## Finding the isotropic strain at which HfN (rock salt) reaches a given pressure

At which isotropic strain does HfN (rock salt) have a pressure of 10 GPa, within 1 GPa? The calculations below, done with PBE in the unnamed code, answer this. Runs are possible only at -3, -2.5, -2, -1.5, -1, -0.5, +0.5, +1, +1.5, +2, +2.5 and +3 %.

The first run, at -2 %, gives 18 GPa. The value so far is too high. Since compressing the lattice raises the pressure, the next run was -1.5 %, which gave 13 GPa. The last two runs give a linear estimate of about -1.20 %. The next run is at -1 %, the nearest setting, and gives 8 GPa. No setting reaches the target of 10 GPa within the tolerance. The target lies between the results for -1.5 % and -1 %, which are neighbouring settings, but neither result is close enough. The closest is -1 %, at 8 GPa. A straight line between the two results reaches 10 GPa at about -1.20 %.

All runs described above are listed below in the order they were made.

| strain (%) | pressure (GPa) |
|---|---|
| -2 | 18 |
| -1.5 | 13 |
| -1 | 8 |